### Screening crystals with the half-Heusler structure that contain silicon for a specified shear modulus

The shear modulus of 12 crystals with the half-Heusler structure that contain silicon is calculated one candidate at a time, with PET-OMat-S in UPET 0.3.1, until one reaches 74 GPa within 2 GPa.

For each candidate, the formation energy from earlier calculations is:

```
candidate,formation energy (eV/atom)
IrMoSi,-0.2726
CoPtSi,-0.5365
HfNiSi,-0.8073
RuMoSi,-0.2228
CoPdSi,-0.4051
MnAuSi,0.0465
CoRuSi,-0.0151
VIrSi,-0.6034
NiSiGe,-0.2270
CoSiGe,-0.2551
TaIrSi,-0.7138
CoMoSi,-0.2039
```

For crystals with the half-Heusler structure that contain silicon, earlier results link a higher formation energy to a lower shear modulus in most cases. The choice follows this rule. First candidate: CoRuSi. Its shear modulus comes out as 31 GPa. The value falls short of the target, so the next candidate has a lower formation energy. CoPtSi, at -0.5365 eV/atom, gives 65 GPa. Drawing a straight line through the two most recent results points to a formation energy of roughly -0.6745 eV/atom. Among the candidates left, TaIrSi lies closest, at -0.7138 eV/atom, and its calculation returned 75 GPa. That is close enough to the target, and this crystal is the one looked for.